Search among 11 crystals of space group C2/m that contain oxygen for a density of 11.07 g/cm³, within 0.20 g/cm³. Each density is calculated separately, with PBE in CP2K 2026.2.

For each candidate the mean atomic mass is available in advance:

| candidate | mean atomic mass (u) |
|---|---|
| Si3SnO8 | 28 |
| V2CdO6 | 34 |
| InAg7O4 | 78 |
| InAu7O4 | 130 |
| Ca2As2O7 | 31 |
| MgCdSe2O8 | 35 |
| InCu7O4 | 52 |
| Co2PdPtO4 | 60 |
| Ba4NbInO8 | 63 |
| Sr2TaRuO6 | 55 |
| Hf2SiGeO8 | 49 |

Among crystals of space group C2/m that contain oxygen, earlier results link the two properties. When the mean atomic mass is higher, the density is mostly higher. The choice follows this.

The search begins with Ca2As2O7, whose density is 3.43 g/cm³.

The last result is too low. So a crystal with a higher mean atomic mass is next: InAg7O4, with 78 u. It gives 6.64 g/cm³.

The value falls short. The choice moves to a higher mean atomic mass: InAu7O4, at 130 u. It gives 11.10 g/cm³.

The result is within the tolerance. The search ends with this crystal.